### Screening crystals of space group P3m1 for a target elastic constant C11

The aim is to find which of 13 crystals of space group P3m1 has an elastic constant C11 of 80.49 GPa, within 10.00 GPa. The elastic constant C11 is calculated with SevenNet-0 in SevenNet 0.13.0, one candidate at a time. Each candidate's mean nearest-neighbour distance, as obtained in earlier calculations, is given in the table.

```
candidate   mean nearest-neighbour distance (Å)
Zn2SeS                                   2.3946
GaCo3Cu4                                 2.5018
HfTa2CN2                                 2.2023
Ni3Si5Sb                                 2.3422
Fe8W3Mo                                  2.4434
Al2NiCuPt                                2.4647
AlGaBAs3                                 2.2923
In2AsP                                   2.6011
ZrTiNbO6                                 2.1217
Zr2Cr2SiC3                               2.2060
Zn6TeSe5                                 2.5007
AlBPN                                    1.7772
Mg6TeSeS4                                2.5087
```

Earlier results for crystals of space group P3m1 show that those with a larger mean nearest-neighbour distance mostly have a lower elastic constant C11, which guides the choice.

1. Zr2Cr2SiC3 comes first and gives 303.39 GPa.
2. This is too high, so a crystal with a larger mean nearest-neighbour distance is next: In2AsP, at 2.6011 Å. It gives 87.10 GPa.

This crystal satisfies the target within tolerance and is the one sought.